Among 14 crystals of space group P3m1, the aim is to find one whose bulk modulus equals 129.97 GPa to within 3.00 GPa. Candidates are calculated one after another with PBE+D3(BJ) in SIESTA.

The table below lists the formation energy of every candidate, taken from earlier calculations.

<table>
<tr><th>candidate</th><th>formation energy (eV/atom)</th></tr>
<tr><td>ZnCdHgSe3</td><td>−0.43</td></tr>
<tr><td>AlGa3In2Sb6</td><td>−0.07</td></tr>
<tr><td>Cd2TeSe</td><td>−0.34</td></tr>
<tr><td>MgHg3Te2S2</td><td>−0.48</td></tr>
<tr><td>MgZn3Te2S2</td><td>−0.67</td></tr>
<tr><td>Ga2InSbAs2</td><td>−0.15</td></tr>
<tr><td>Mg2AsCl</td><td>−1.14</td></tr>
<tr><td>Al2SbAs</td><td>−0.22</td></tr>
<tr><td>ZnHgS2</td><td>−0.58</td></tr>
<tr><td>MgSnN2</td><td>−0.44</td></tr>
<tr><td>MgGeN2</td><td>−0.56</td></tr>
<tr><td>MgZnO2</td><td>−2.12</td></tr>
<tr><td>MgSiN2</td><td>−1.05</td></tr>
<tr><td>CdHgTeSe</td><td>−0.29</td></tr>
</table>

For crystals of space group P3m1, earlier results indicate that the formation energy and the bulk modulus mostly move in opposite directions: a higher formation energy tends to accompany a smaller value of bulk modulus. The choice of candidates follows this.

The first candidate is AlGa3In2Sb6, with a bulk modulus of 46.91 GPa.

This result is too low, so the next candidate has a lower formation energy: Mg2AsCl, with −1.14 eV/atom. It gives 50.63 GPa.

To raise the value, the next candidate is MgZnO2, with a lower formation energy of −2.12 eV/atom. Its result is 130.37 GPa.

This crystal matches the target 129.97 GPa, so the search stops here after three runs.